Using UPET with PET-MAD-S 1.6+D3(BJ), runs at several settings were made to find the share of In replaced by Ga at which the density of Sc4AlIn3N8 (Cm) is 5.443 g/cm³, within 0.030 g/cm³. Only the settings 0, 33.3, 66.7 and 100 % were available for the runs.

I started with a run at 66.7 %, which gives 5.681 g/cm³.

This is too high, and one run alone does not show which way to go, so a second run was made at 0 %, which gives 6.119 g/cm³.

Since the last change moved the value away from the target, I went to the other side instead, to 100 %, where the result is 5.451 g/cm³.

This value is sufficiently close to the target, and so no further runs were needed.